This record follows a search for the share of S replaced by Se that brings the volume per atom of FeS2 (Pnnm) to 15.25 Å³, within 0.10 Å³. All runs used PBEsol in VASP 6.6.1. Keep in mind that runs exist for 0, 25, 50, 75 and 100 % only.

Starting at 0 %, we obtain 13.01 Å³.
With the first run at the edge of the range and its value too low, there is just one direction left. We continue with 50 % and obtain 14.45 Å³.
The last two runs, joined by a straight line, point to about 78 %. The nearest available setting is 75 %. It gives 15.20 Å³.
With this result the target of 15.25 Å³ is met, and the search ends.